Which pressure gives TiPt (CsCl type) a mean nearest-neighbour distance of 2.711 Å, to within 0.002 Å? PBEsol runs in SIESTA 5.4.2 settle this. Only the settings 0, 3, 6 and 9 GPa are available for runs.

The first run, at 0 GPa, gives 2.724 Å.

The result so far is too high. As pressure usually brings the atoms closer together, the search moves to 6 GPa, which yields 2.698 Å.

A linear estimate from the last two runs gives about 3.0 GPa. The next run uses the nearest setting, 3 GPa, and gives 2.711 Å.

This matches the target of 2.711 Å within the tolerance, so the search ends after three runs.